We determine, with PBE+D3(BJ) calculations in VASP 6.6.1, the biaxial strain in the (100) plane that brings the in-plane stress of Zr2TiTaSe8 (C2/m) to 0.949 GPa within 0.200 GPa. Calculations are available only at -1.5, -0.75, +0.75 and +1.5 %.

The first run, at -0.75 %, gives -1.036 GPa. Given that more stretching needs more tensile stress and that the present value is too low, the next run uses +0.75 %. Its result is 0.925 GPa. The result lies within the tolerance, so the search stops here.